### Pressure as a means of setting the lattice parameter c of ZrTiPb2O6 (P4/mmm)

At what pressure does the lattice parameter c of ZrTiPb2O6 (P4/mmm) reach 4.006 Å, within 0.003 Å? We answer this with PBEsol calculations in VASP. Runs are limited to 0, 2.5, 5 and 7.5 GPa, and no intermediate settings are available.

The first run, at 0 GPa, gives 4.060 Å. Physically, pressure usually shortens the lattice parameters. As the value so far is too high, the next run was made with 5 GPa, which yields 4.024 Å.

Drawing a straight line through the two most recent points gives about 7.5 GPa for the target. The closest setting we can use is 7.5 GPa, and it yields 4.007 Å. The result is within the tolerance of the target value, so no further runs are needed.